## Finding the biaxial strain in the (0001) plane for a target volume per atom in Hf5Al2C3 (R-3m)

The goal is the biaxial strain in the (0001) plane at which Hf5Al2C3 (R-3m) has a volume per atom of 16.25 Å³, to within 0.02 Å³. Runs use PBE in VASP 6.6.1. Only the settings 0, +0.5, +1 and +1.5 % are available for runs.

Starting at 0 %, the result is 15.91 Å³.

Stretching a crystal usually gives it more volume. With the value so far too low, the search continues at +0.5 %, which yields 16.03 Å³.

The last two runs, joined by a straight line, point to about +1.42 %. The closest setting we can use is +1.5 %, giving 16.26 Å³.

That is close enough to the target of 16.25 Å³, and no further runs are needed.